The task is to find the biaxial strain in its plane at which HfSnTe2Se2 (single layer) has a mean nearest-neighbour distance of 2.803 Å, within 0.002 Å. I use PBE calculations in VASP for it. The available runs cover 0, +1.2, +2.4 and +4.8 %, with nothing in between.

Starting at 0 %, I get a value of 2.769 Å.

At this point the result is too low, and stretching a crystal usually moves its atoms apart. That points to +1.2 %, and the run there gives 2.778 Å.

A straight line through the last two results points to about +4.5 %. I run +4.8 %, the closest setting available, and it gives 2.804 Å.

So +4.8 % does it, with 2.804 Å, after three runs.